Finding the biaxial strain in the (0001) plane that gives SrPtTeO6 (P312) the wanted exciton binding energy

Here's the question: at which biaxial strain in the (0001) plane does the exciton binding energy of SrPtTeO6 (P312) reach 2.03 eV, to within 0.01 eV? We answer it with HSE06+BSE calculations in VASP. For the structures, we used ones already relaxed with r2SCAN, a separate method from the one used here. Here the choice is fixed in advance: a run is possible at -4.5, -3, -1.5 and 0 % and at no other setting.

At −3 %, the first calculation comes out at 2.12 eV.

Too high, then. With a single point there's no telling which direction helps, so we try −1.5 % and get 2.03 eV. Here the result is inside the tolerance, and the search is done after two runs.